The task is to find, among 11 films that contain iron, one with a surface energy of 1.25 J/m², give or take 0.03 J/m². Each candidate is calculated in turn with CHGNet 0.3.0 in the chgnet package. Earlier calculations already give the mean nearest-neighbour distance of each candidate. The table below lists them.

```
candidate       crystal structure    film  mean nearest-neighbour distance (Å)
FeCoPt(11-20)                P3m1   4.0 Å                                2.444
FeSb(10-10)             NiAs type  10.3 Å                                2.544
Fe3Ni(111)             Cu3Au type   6.2 Å                                2.521
MnFeCoNi(110)                P4mm   6.1 Å                                2.403
FePd(110)                  P4/mmm   3.8 Å                                2.527
FeCo3(110)                 P4/mmm   5.3 Å                                2.441
FeNi(001)                    P2/m  22.6 Å                                2.490
AlFe(110)               CsCl type   8.3 Å                                2.488
Al2Fe3Si3(100)                P-1   8.4 Å                                2.291
MnFe6(100)                   C2/m  10.1 Å                                2.398
Fe2MoB4(001)                 Immm  18.7 Å                                1.938
```

The choice of candidates draws on a trend seen in films that contain iron. There, a larger mean nearest-neighbour distance mostly goes with a lower surface energy.

The first calculation is for MnFe6(100). It yields 1.61 J/m². The result is too high. The next pick is FeSb(10-10), with a larger mean nearest-neighbour distance of 2.544 Å. It returns 0.55 J/m². Drawing a straight line through the last two results suggests a mean nearest-neighbour distance of about 2.448 Å. Next is FeCoPt(11-20), which comes nearest with 2.444 Å. It returns 1.42 J/m². That is too high, so the next candidate should have a larger mean nearest-neighbour distance. The choice is FePd(110), whose mean nearest-neighbour distance is 2.527 Å. It gives 0.97 J/m². A straight line through the last two results puts the target at a mean nearest-neighbour distance of about 2.475 Å. Of the candidates left, AlFe(110) comes nearest, at 2.488 Å. It gives 1.24 J/m². This crystal is the one the search was looking for.